The task is to find, among 8 films with (10-10) faces, one with a surface energy of 0.44 J/m² (within 0.09 J/m²). Candidates are calculated one by one using PBEsol in VASP. Earlier calculations give the mean nearest-neighbour distance for each candidate:

```
candidate         crystal structure    film  mean nearest-neighbour distance (Å)
CoPt(10-10)                    R-3m   5.4 Å                               2.4790
CsC8(10-10)                  P6/mmm   8.6 Å                               1.6123
MgZnCdTe3(10-10)             P6_3mc  11.6 Å                               2.6878
InSb(10-10)                wurtzite  11.9 Å                               2.7979
NiPd(10-10)                   P-3m1   9.2 Å                               2.4566
MoB2(10-10)                P6_3/mmc   7.6 Å                               1.8856
Ti2NCl(10-10)                 P-3m1  10.5 Å                               2.1300
CuAuSb2(10-10)                P-3m1   7.4 Å                               2.6229
```

Among films with (10-10) faces, a larger mean nearest-neighbour distance has mostly gone with a lower surface energy in earlier results. That guides the choice here.

1. We start with Ti2NCl(10-10) and get 0.67 J/m².
2. The last result sits above the target. Next comes NiPd(10-10), with its larger mean nearest-neighbour distance of 2.4566 Å, and it gives 1.62 J/m².
3. NiPd(10-10) went the wrong way, which shows that the mean nearest-neighbour distance alone does not settle it. Since the result is too high, we turn to InSb(10-10), which has a larger mean nearest-neighbour distance (2.7979 Å). It gives 0.38 J/m².

This crystal meets the target, and we stop.